The goal here is to find, among 10 crystals that contain lithium, a crystal with a Young's modulus of 103.72 GPa, within 6.00 GPa. Each candidate is calculated separately with PBEsol in Quantum ESPRESSO.

The volume per atom of each candidate is known from earlier calculations and is listed below.

```
candidate,volume per atom (Å³)
LiPd (CsCl type),12.7
NaLiTe (P4/nmm),24.4
Li4Zn4PN3 (P-43m),10.9
LiNi2Si (Heusler),10.3
Li2AuSn (F-43m),16.7
Li4IBr3 (Pm-3m),21.4
KLi3Br4 (Pm-3m),24.9
LiGa2Pt (Heusler),14.1
LiNi3H4 (Pm-3m),6.1
BaLiTeF (P4/nmm),24.0
```

Among crystals that contain lithium, earlier results suggest that the Young's modulus is mostly lower when the volume per atom is larger. The search makes use of this trend.

A first calculation for Li4Zn4PN3 gives 154.78 GPa.

The value lies above the target. We therefore choose a crystal with a larger volume per atom, namely Li2AuSn (16.7 Å³), which gives 75.02 GPa.

The linear estimate from the last two results is a volume per atom of about 14.6 Å³. The closest remaining candidate is LiGa2Pt, with 14.1 Å³, and it yields 100.92 GPa.

The search ends here, as this crystal matches what we were looking for.